LaSmSb2Te2 (P4mm): solving for the biaxial strain in the (100) plane that yields a given density

We want to find the biaxial strain in the (100) plane at which LaSmSb2Te2 (P4mm) has a density of 7.40 g/cm³, give or take 0.01 g/cm³. The runs use PBEsol in VASP 6.6.1. You can choose from -1.5, -0.75, 0, +0.75 and +1.5 %. Other settings cannot be run.

At 0 %, the first calculation comes out at 7.47 g/cm³.

Running +1.5 % next gives 7.34 g/cm³. This setting was chosen because the value was too high and stretching a crystal usually lowers its density.

A linear estimate from the last two runs suggests +0.81 %. The nearest setting on offer is +0.75 %, and it gives 7.40 g/cm³.

That is close enough to 7.40 g/cm³, and the search ends after three runs.

All runs are summarised in the following table, kept in the order in which they ran.

```
strain (%)  density (g/cm³)
0                      7.47
1.5                    7.34
0.75                   7.40
```